We look among 11 crystals of space group R-3m for a longitudinal speed of sound of 6.8 km/s within 0.2 km/s, calculating one candidate after another with PET-MAD-S 1.6 in UPET. The mean atomic mass, already known, is listed for each candidate:

| candidate | mean atomic mass (u) |
|---|---|
| Nb2SiC | 56 |
| InSb | 118 |
| Si3Pb3N8 | 58 |
| SnPb6Se7 | 137 |
| GaP | 50 |
| Zr2Ti2CN3 | 42 |
| Sb | 122 |
| Zr2HfV2N5 | 53 |
| CaPbF4 | 54 |
| ZrHfTi2N4 | 53 |
| Zn6Bi3As | 109 |

In earlier results for crystals of space group R-3m, mean atomic masses and longitudinal speeds of sound mostly move in opposite directions, a higher mean atomic mass going with a lower longitudinal speed of sound. This guides the choice. The first candidate is InSb, with a longitudinal speed of sound of 3.5 km/s. Too low. Next is Nb2SiC, whose mean atomic mass is lower (56 u). Result: 6.8 km/s. This matches 6.8 km/s within the tolerance, so this crystal is the one looked for.